For GaIn3Sb4 (P3m1) we set out to find the biaxial strain in the (0001) plane at which its mean nearest-neighbour distance reaches 2.784 Å, within 0.002 Å, by calculation with PET-MAD-S 1.6 in UPET. The calculations could only be carried out at 0, +1.5, +3 and +4.5 %, so the answer has to be read from these settings.

At 0 %, the first calculation returned 2.765 Å.

The value obtained so far was too low, and since stretching a crystal usually moves its atoms apart, the search moved to +1.5 %, which gave 2.785 Å.

Since this is within the tolerance, the search was complete.